# Searching crystals of space group Cm for one with the wanted effective hole mass

To find a crystal with an effective hole mass of 0.793 mₑ (within 0.060 mₑ) among 11 crystals of space group Cm, I ran PBE calculations in SIESTA, one candidate after another. The structures had already been relaxed with r2SCAN before any of these calculations. Here are the band gaps of the candidates, as known from previous calculations:

```
candidate      band gap (eV)
Si4GeSn2PbO16            1.4
Ta3SbN4O4                2.2
Si9Ge2Sn                 0.3
MgGe2SnN4                0.8
Hf2Si2SO7                3.4
Al5InSb5As               0.7
ZnCd3HgSe5               0.4
Cd2HgSeS2                0.5
Si14GeSn                 0.3
Al4GaSb4As               0.9
La3AlO6                  3.1
```

Within crystals of space group Cm, earlier results point to a larger effective hole mass for those with a larger band gap in most cases, so I used that as a guide.

The first candidate was Si9Ge2Sn, with an effective hole mass of 0.195 mₑ. With the result too low, I turned to Si4GeSn2PbO16, which has a larger band gap (1.4 eV), and obtained 1.572 mₑ. A straight line through the last two results puts the target at a band gap of about 0.8 eV. Of those left, MgGe2SnN4 comes nearest with 0.8 eV, and it gave 0.819 mₑ. This crystal fits the target, so no further candidates needed checking.